This search aims to identify, among 12 crystals that contain platinum, one whose mean nearest-neighbour distance equals 2.743 Å within 0.010 Å. The mean nearest-neighbour distance of each candidate is computed individually with r2SCAN in the unnamed plane-wave code.

The candidates are listed below together with their mean atomic mass, which is known in advance.

```
candidate    structure  mean atomic mass (u)
Ni2Pt           I4/mmm                104.16
HgPtTeSe        P4/mmm                150.56
Al2Pt           I4/mmm                 83.01
Pd3Pt3SiGe2         Pm                119.76
Pt4W              I4/m                192.83
Al4CoPt3            R3                 94.01
YPt2Ge2         P4/nmm                124.87
MgTiPt2         P4/mmm                115.58
Pt2SiGe           P4mm                122.72
PtGe         NiAs type                133.86
LiCdPt6         P4/mmm                161.23
Al6PtRu5          C2/m                 71.86
```

For crystals that contain platinum, the mean nearest-neighbour distance is mostly larger where the mean atomic mass is higher, according to earlier results. This relation informs the selection. The search starts with Pd3Pt3SiGe2, for which the calculation gives 2.468 Å. To bring the result up, a candidate with a higher mean atomic mass is needed. The next calculation is for Pt4W, with a mean atomic mass of 192.83 u, and gives 2.739 Å. This lies within the tolerance, and the crystal is accordingly the one being looked for.